# A target minimum optical phonon frequency among crystals of space group I-4m2

Which of 9 crystals of space group I-4m2 reaches a minimum optical phonon frequency of 124.64 cm⁻¹, within 3.00 cm⁻¹? We answer this with SevenNet-0 in SevenNet, calculating one candidate at a time. The following table lists the bulk modulus for each candidate, taken from earlier calculations.

```
candidate     bulk modulus (GPa)
LaGdP2O8                   115.6
BaMnIrAs2                   54.7
ZrTi2NbO8                  172.3
In2CuPSe2                   53.0
ZrCoRuSi2                  179.0
Ga2CuPSe2                   66.8
Al2Ga3Sb2As3                50.4
Al2CuPSe2                   69.6
CaMnIrP2                   123.2
```

This trend holds for crystals of space group I-4m2 in earlier results: as the bulk modulus gets higher, the minimum optical phonon frequency mostly gets higher. It guides which candidate comes next. Al2Ga3Sb2As3 comes first and gives a minimum optical phonon frequency of 45.02 cm⁻¹. The result falls short of the target. We pick ZrCoRuSi2, with a higher bulk modulus of 179.0 GPa, and obtain 122.85 cm⁻¹. This crystal meets the target, and the search ends.